Which biaxial strain in its plane puts the mean nearest-neighbour distance of Hf3TiS8 (single layer) at 2.514 Å, within 0.002 Å? Calculations with r2SCAN in the unnamed plane-wave code settle it. Runs are only available at -2, -1, 0, +1 and +2 %.

First run at 0 %, result 2.497 Å. Stretching a crystal usually moves its atoms apart. With the current value too low, that points to +1 %, and the run there gives 2.505 Å. The last two runs, joined by a straight line, put the target near +2.1 %. The closest available, +2 %, gives 2.514 Å. That is close enough, so the search stops after three runs.

The runs described above, in order:

\begin{tabular}{lr}
\hline
strain (\%) & mean nearest-neighbour distance (Å) \\
\hline
0 & 2.497 \\
1 & 2.505 \\
2 & 2.514 \\
\hline
\end{tabular}